**Finding the thickness of a film with (111) faces at which Nb (bcc) reaches a target mean nearest-neighbour distance**

The question: at which thickness of a film with (111) faces does the mean nearest-neighbour distance of Nb (bcc) reach 2.70 Å, within 0.01 Å? We answer it with PBE calculations in GPAW. The setting is limited to a fixed set. It can take 4.8, 6.7, 8.6 and 10.5 Å, and nothing in between.

We start at 6.7 Å. The result is 2.68 Å. This is too low. One run does not show which way to go. So a second run is made at 10.5 Å. It gives 2.73 Å. Between 6.7 Å and 10.5 Å the value passes the target. The next run, at 8.6 Å, gives 2.70 Å. That is close enough to 2.70 Å. We stop here.